Question: which of 14 crystals that contain lanthanum has a net spin moment per atom of 0.84 μB, within 0.03 μB? The net spin moment per atom is calculated for one candidate at a time, with PBE in SIESTA. Geometries come from an earlier relaxation with PBEsol. Known density of states near the Fermi level values for the candidates, from earlier calculations:

```
candidate,DOS within 0.2 eV of the Fermi level (states/eV per atom)
LaMnGa2 (P4/mmm),0.758
LaRu2BiO6 (R32),0.621
La2NiSiO6 (P4/mmm),0.163
LaRu2SbO6 (R32),0.538
La2AlNiO6 (P4/mmm),0.100
La2TiCoO6 (P4/mmm),0.160
La2MnSiO6 (P4/mmm),0.228
CaLaMn2O6 (Fm-3m),0.135
La2TiFeO6 (R-3),0.319
LaFeO3 (cubic perovskite),0.447
La2AlRuO6 (I4/m),0.429
LaFeGe (P-62m),0.798
LaCoAgSi2 (I-4m2),0.716
LaFeS3 (cubic perovskite),0.733
```

Earlier results for crystals that contain lanthanum show that those with a higher density of states near the Fermi level mostly have a larger net spin moment per atom. This guides the choice.

The first calculation, for LaFeS3, gives 0.53 μB.

The result lies below the target. The next candidate therefore has a higher density of states near the Fermi level: LaFeGe, at 0.798 states/eV per atom, which gives 0.84 μB.

This is the crystal that was looked for, so the search stops here.